A search was made for the pressure at which the volume per atom of Sc12MnCoTe4 (P-62m) equals 19.992 Å³ to within 0.090 Å³, using PBEsol as implemented in VASP 6.6.1. Only the settings 0, 2, 4, 6 and 8 GPa can be examined, as the runs are restricted to these values.

The first calculation, at 6 GPa, gives 19.587 Å³. Because pressure lowers the volume per atom, a result that is too low points to the side of the range where 2 GPa lies, and the run at that setting gave 20.441 Å³. A linear estimate based on the two most recent runs places the target near 4.1 GPa, so the next calculation is made at 4 GPa, the closest available setting. It yields 19.990 Å³. This is close enough to the target of 19.992 Å³, and the search ended after three runs.